### Pressure and the density of Na2O (antifluorite)

The target was a density of 2.665 g/cm³, within 0.010 g/cm³, for Na2O (antifluorite), to be reached by choosing the pressure. The calculations were done with r2SCAN in GPAW. Runs were possible only at 0, 2.5, 5 and 7.5 GPa.

The first calculation was done at 0 GPa and gave 2.454 g/cm³.

The last value was too low. The next setting, 5 GPa, was taken from the side indicated by the fact that pressure raises the density, and the run gave 2.659 g/cm³. The result matched the target of 2.665 g/cm³ within the tolerance, and no further runs were made.